For GaSe (single layer), the biaxial strain in its plane giving a mean nearest-neighbour distance of 2.427 Å within 0.001 Å is located with LDA calculations in VASP. Runs exist for -2, -1, 0, +1 and +2 % and for no other setting.

We start at 0 %, which gives 2.421 Å. The result is too low. It is known that stretching a crystal usually moves its atoms apart, which points to +2 %. The run at +2 % gives 2.433 Å.

From a straight line through the last two results, the target lies at about +1.0 %. We run at +1 %, the nearest setting available, and obtain 2.427 Å. This meets the target within tolerance, which ends the search.

For reference, the complete sequence of runs is tabulated below.

| strain (%) | mean nearest-neighbour distance (Å) |
|---|---|
| 0 | 2.421 |
| 2 | 2.433 |
| 1 | 2.427 |